Which of 13 crystals of space group I4mm has a formation energy of -0.2491 eV/atom, within 0.0600 eV/atom? To answer this, the formation energy is calculated with PBE in VASP 6.6.1 for one candidate after another.

For each candidate, the mean nearest-neighbour distance has been calculated before. These values are collected in the table below.

\begin{tabular}{lr}
\hline
candidate & mean nearest-neighbour distance (Å) \\
\hline
Fe2Co6Ni6PdPt & 2.511 \\
WSnO5 & 1.872 \\
ScBiTeO2 & 2.426 \\
ZnSnO2 & 2.120 \\
ZrWSe5 & 2.423 \\
CoNiRuSi6 & 2.343 \\
ReMo2TeO12 & 1.860 \\
LaRuSi3 & 2.529 \\
Sr2CaZr2O7 & 2.185 \\
CoIrRuSi6 & 2.383 \\
HgPb2TeS2 & 2.821 \\
Nb2VSi5Ge & 2.642 \\
SmPtSi3 & 2.560 \\
\hline
\end{tabular}

Among crystals of space group I4mm, a larger mean nearest-neighbour distance has mostly gone together with a higher formation energy in earlier results, and the search uses this to choose the next candidate.

A first calculation for CoIrRuSi6 gives a formation energy of -0.3980 eV/atom.

This is too low, so the next candidate has a larger mean nearest-neighbour distance: ScBiTeO2, whose mean nearest-neighbour distance is 2.426 Å. It gives -1.7890 eV/atom.

Against expectation, ScBiTeO2 lies further from the target. The mean nearest-neighbour distance alone does not decide the outcome, so the search goes on. Since the value is too low, the next choice is HgPb2TeS2, with a larger mean nearest-neighbour distance of 2.821 Å. The result is -0.2116 eV/atom.

This crystal meets the requirement, and the search ends here.